## In2Au (R3m): setting the mean nearest-neighbour distance by changing the strain along [0001] under uniaxial stress

For In2Au (R3m), the strain along [0001] under uniaxial stress is changed until the mean nearest-neighbour distance is 2.8814 Å, within 0.0005 Å. All runs are done with PBE in VASP 6.6.1. Only the values -1.5, -0.75, 0, +0.75 and +1.5 % can be sampled in the calculations.

We start at -1.5 %. The result is 2.8762 Å. The last value was too low. It is known that stretching a crystal usually moves its atoms apart. This points to -0.75 % as the next setting. The run gave 2.8782 Å. A straight line through the last two runs reaches the target at about +0.45 %. The nearest available setting is +0.75 %, which gives 2.8838 Å. A linear estimate from the last two runs puts the target near +0.11 %. The closest setting is 0 %. It gives 2.8811 Å. The result is within the tolerance, so the search stops. In total we made four runs.